Target: a uniaxial stress of 0.97 GPa (tolerance 0.20 GPa) for AlInP2 (R3m), adjusted through the strain along [11-20] under uniaxial stress. Method: GFN1-xTB, tblite. The computed settings are restricted to -2.4, -1.2, +1.2 and +2.4 %.

The initial calculation at +2.4 % yields 1.80 GPa. The result is too high. The side of the next step is fixed by the fact that more stretching needs more tensile stress, and the run at +1.2 % gave 0.91 GPa. This is within the tolerance, and the search ends after two runs.